I was looking for one among 12 crystals of space group R3m that contain nitrogen with a maximum zone-centre phonon frequency without LO shift of 1125 cm⁻¹, to within 10 cm⁻¹. Each candidate was calculated in turn in UPET using PET-OMat-S.

The table below lists the mean nearest-neighbour distance of each candidate, taken from earlier calculations.

| candidate | mean nearest-neighbour distance (Å) |
|---|---|
| AlIn4P4N | 2.423 |
| Zr2Nb3C2N3 | 2.244 |
| Y5Ga2N7 | 2.147 |
| Ge3N2 | 2.125 |
| ScAl2B2N5 | 1.725 |
| YSc2In2N5 | 2.313 |
| Zr3HfCN3 | 2.283 |
| GaIn4N5 | 2.116 |
| GeSnN2 | 1.972 |
| Y2Sc2GaN5 | 2.299 |
| CaHfPN | 2.450 |
| TaMoN | 2.161 |

For crystals of space group R3m that contain nitrogen, a larger mean nearest-neighbour distance had mostly gone with a lower maximum zone-centre phonon frequency without LO shift in earlier results. I chose candidates with that in mind. The first candidate was GaIn4N5, and its maximum zone-centre phonon frequency without LO shift came out as 616 cm⁻¹. The result was below the target, so the next candidate needed a smaller mean nearest-neighbour distance. I chose ScAl2B2N5 (1.725 Å), which gave 1121 cm⁻¹. That was within the tolerance of the target, so this crystal was the one I was looking for.